We have 12 crystals of space group P3m1 and want the one whose bulk modulus is 216 GPa, give or take 7 GPa. Each candidate is calculated separately with MACE-MPA-0 in MACE. Previous calculations have already provided the volume per atom of all candidates, as shown here:

| candidate | volume per atom (Å³) |
|---|---|
| CaTiSeO2 | 15.220 |
| AlInBiAs | 30.830 |
| Ge5Pb | 26.121 |
| Ti2TaSiC2 | 12.271 |
| Ta2V2CN3 | 9.728 |
| Cd2TeSe | 33.505 |
| TaCo3Ru2 | 13.188 |
| NiPdSi | 13.493 |
| InB5Sb4P2 | 18.609 |
| Y6AlGaN8 | 15.989 |
| Zn4TeSeS2 | 23.258 |
| MgCdCoO3 | 13.731 |

What helps in picking candidates is that, for crystals of space group P3m1, earlier results mostly pair a larger volume per atom with a lower bulk modulus. For NiPdSi, the first one tried, the bulk modulus is 141 GPa. We are below the target, so I chose Ta2V2CN3, which has a smaller volume per atom (9.728 Å³). The calculation gives 262 GPa. Drawing a straight line through the last two points, the target sits near a volume per atom of 11.159 Å³. The closest remaining crystal is Ti2TaSiC2, at 12.271 Å³, which gives 212 GPa. So this crystal is the one, found after three runs.